Finding a crystal with a wanted elastic constant C11 among crystals that contain aluminium

Using PET-OMat-S in UPET 0.3.1, I calculated the elastic constant C11 for one candidate at a time, to find which of 9 crystals that contain aluminium reaches 246.20 GPa within 6.00 GPa.

Earlier calculations provide the volume per atom for all of the candidates, which I list here.

```
candidate    structure  volume per atom (Å³)
TiAl2Co           R-3m                  14.5
Al5Cu3Pt2       P4/mmm                  14.0
TiAlWC           P-3m1                  13.7
YAl8Ru4         I4/mmm                  16.0
Al3Sb2P           P3m1                  26.9
Al4In2As5P        P3m1                  20.0
Al4Ga3As2N5        R3m                  14.1
Al3CoNiCu         P4mm                  12.3
ScAlN2            P3m1                  12.6
```

The search was guided by a trend seen in earlier results for crystals that contain aluminium, namely that a larger volume per atom mostly comes with a lower elastic constant C11.

1. The first calculation, for Al4Ga3As2N5, gave 189.87 GPa.
2. The result being too low, the next candidate was ScAlN2, which has a smaller volume per atom (12.6 Å³). It gave 248.10 GPa.

This is the crystal I was looking for, so the search ends here.